# Crystals that contain chlorine: finding a crystal by its band gap

We have 11 crystals that contain chlorine. We want one whose band gap is 1.38 eV, give or take 0.20 eV. Candidates are calculated one by one with PBE in Elk. Before these calculations, each crystal structure had been relaxed with r2SCAN.

The mean atomic mass is already known for every candidate. It is listed below.

\begin{tabular}{lrr}
\hline
candidate & structure & mean atomic mass (u) \\
\hline
Ag4Br3Cl & P-43m & 88.3 \\
AgCl & zinc blende & 71.7 \\
KCl & rock salt & 37.3 \\
CsCl & rock salt & 84.2 \\
Ag4BrCl3 & P-43m & 77.2 \\
LiCl & rock salt & 21.2 \\
Ag2BrCl & P-4m2 & 82.8 \\
CsPbBrCl2 & P4/mmm & 98.2 \\
NaCl & rock salt & 29.2 \\
Cd4CCl4 & I4/mmm & 67.1 \\
K2MgCl4 & I4/mmm & 34.9 \\
\hline
\end{tabular}

Earlier work on crystals that contain chlorine helps here. In those crystals, the band gap mostly falls as the mean atomic mass rises. So we pick candidates accordingly. KCl comes first. Its band gap is 5.20 eV. Too high. The next candidate should have a higher mean atomic mass. We take Ag2BrCl (82.8 u), which gives 1.16 eV. Drawing a straight line through the last two results suggests a mean atomic mass of about 80.3 u. Next is Ag4BrCl3, which comes nearest with 77.2 u. It returns 1.21 eV. That is the crystal we wanted. It took three runs.